### The volume per atom of SnPb2Te2Se (Imm2) as a function of biaxial strain in the (010) plane

Using VASP 6.6.1 with PBEsol, we search for the biaxial strain in the (010) plane giving SnPb2Te2Se (Imm2) a volume per atom of 30.208 Å³, within 0.090 Å³. We can run at -1.6, -0.8, 0, +0.8 and +1.6 % only.

At +0.8 %, the first result is 31.405 Å³. So far the result is too high. Given that stretching a crystal usually gives it more volume, -0.8 % is the natural next step, and it gives 30.471 Å³. A straight line through the last two runs reaches the target at about -1.25 %. The nearest available setting is -1.6 %, which gives 30.006 Å³. Among the available settings, none meets 30.208 Å³ within the tolerance. The two neighbours -1.6 % and -0.8 % enclose it, with -1.6 % closest at 30.006 Å³. Linear interpolation between their results gives about -1.25 %.